The aim was to find the pressure at which the maximum atomic spin moment of Fe3Co2Cu7 (P-4m2) reached 2.59 μB, within 0.01 μB. Calculations with PBEsol in GPAW 26.7.0 were used. Runs were possible only at 0, 4, 8 and 16 GPa.

A first calculation at 16 GPa returned 2.49 μB. Run 1, at the end of the range, fell short of the target. The search therefore continued on the one remaining side with 4 GPa, which gave 2.56 μB.

The last two results, joined by a straight line, pointed to about -1.1 GPa. The nearest setting was 0 GPa, which gave 2.59 μB. The result fell inside the tolerance, so no further runs were made. The search took three runs.